The aim is to find the share of N replaced by O that brings the lattice parameter c of Al5GaN6 (Cm) to 7.477 Å, within 0.004 Å. This is done by a sequence of calculations with PBE in VASP. The settings open to calculation are restricted to 0, 5.56, 8.33 and 16.67 %.

A value of 7.469 Å results from the first run, at 5.56 %. Because the value is too low and the direction of the required change is not yet known, a second calculation is performed at 8.33 %. The result is 7.478 Å. Since this falls within the tolerance, the search is complete, two runs having been made.